## Exercise: searching films that contain aluminium for a wanted work function

The task is to find, among 16 films that contain aluminium, a crystal whose work function is 4.463 eV. A deviation of 0.030 eV is allowed. The calculations use r2SCAN+rVV10 in the unnamed code, one crystal after another.

Each candidate's mean nearest-neighbour distance is known from earlier calculations and is shown in the table.

```
candidate	crystal structure	film	mean nearest-neighbour distance (Å)
Al6NiAg(010)	–	12 Å, Ni at the surface	2.5814
Al4CoIr2(0001)	R-3m	6.6 Å	2.4680
ThAl2(11-20)	P6/mmm	4.4 Å	2.7917
Al6Co(100)	–	9 Å, Al at the surface	2.4484
Al5CoCu(100)	–	9 Å, Cu at the surface	2.4755
Al6CoNi3Ru2(010)	Cmmm	18.7 Å	2.4570
Ti3Al2Mo(10-10)	P-3m1	11.6 Å	2.6682
AlNi(10-10)	R-3m	7.1 Å	2.3547
ScAl2GaP4(110)	P4/mmm	5.2 Å	2.4492
AlCu3Sn2(10-10)	–	11 Å, Al at the surface	2.5159
Al5CoRu(100)	–	9 Å, Ru at the surface	2.4607
Al3Ag(010)	–	12 Å, Ag at the surface	2.7272
Al6CoAg(010)	–	12 Å, Co at the surface	2.5742
Al3Ni2(11-20)	P-3m1	6.0 Å	2.3947
Nb2Al3Cu(10-10)	P6_3/mmc	8.8 Å	2.5896
Al3NiPt(11-20)	P3m1	4.1 Å	2.4619
```

Earlier results for films that contain aluminium show that those with a larger mean nearest-neighbour distance mostly have a smaller work function. We use this to choose the next candidate. The search begins with AlCu3Sn2(10-10), which gives 4.345 eV. We are too low. A crystal with a smaller mean nearest-neighbour distance should help. Al4CoIr2(0001) has 2.4680 Å and gives 4.488 eV. This is the crystal sought. We found it after two runs.